Which of 12 crystals that contain cadmium has a formation energy of -0.28 eV/atom, within 0.04 eV/atom? We answer this by calculating the formation energy of one candidate after another with r2SCAN in the unnamed plane-wave code.

The mean nearest-neighbour distance of each candidate is known from earlier calculations and is listed below.

| candidate | structure | mean nearest-neighbour distance (Å) |
|---|---|---|
| ZnCd3SeS3 | Ima2 | 2.442 |
| MgCdTe2 | Cm | 2.807 |
| ThLa2Cd3Ir3 | Amm2 | 2.891 |
| Cd6Se5S | R3 | 2.610 |
| Th2LaCd3Ir3 | Amm2 | 2.872 |
| CdAs | NiAs type | 2.839 |
| Cd3Cu | Cu3Au type | 2.959 |
| ZnCd8Hg3Se10S2 | P1 | 2.581 |
| CdCuO2 | P3m1 | 2.011 |
| InCdAgSe3 | Cm | 2.603 |
| CdHg3Te4 | P-43m | 2.843 |
| Ti2CdSi | Imma | 2.708 |

The choice of candidates follows a trend from earlier results for crystals that contain cadmium: a larger mean nearest-neighbour distance mostly comes with a higher formation energy.

For CdAs, the first candidate, the formation energy comes out as 0.12 eV/atom.

This is above the target, so a crystal with a smaller mean nearest-neighbour distance is next: ZnCd8Hg3Se10S2, with 2.581 Å. It gives -0.64 eV/atom.

The linear estimate from the last two results places the target near a mean nearest-neighbour distance of 2.703 Å. The closest remaining candidate is Ti2CdSi, at 2.708 Å, which yields -0.26 eV/atom.

This matches the target of -0.28 eV/atom, so the search ends with this crystal.